# Finding the strain along [110] under uniaxial stress that gives ZnTe (zinc blende) a chosen density

This section looks for the strain along [110] under uniaxial stress that gives ZnTe (zinc blende) a density of 5.337 g/cm³, allowing a tolerance of 0.005 g/cm³. The calculations were carried out with MACE-MPA-0 in MACE 0.3.16. In practice, runs were possible at the following settings and no others: -1.5, 0, +1.5 and +3 %.

The first run, at 0 %, gives 5.365 g/cm³.

It is known that stretching a crystal usually lowers its density. As the result up to this point was too high, this pointed towards +3 %, which gave 5.306 g/cm³.

A linear estimate from the last two runs puts the target at roughly +1.4 %, so the next run was at +1.5 %, the closest setting available. It gives 5.334 g/cm³.

This lies close enough to the target of 5.337 g/cm³, and the search was therefore stopped after three runs.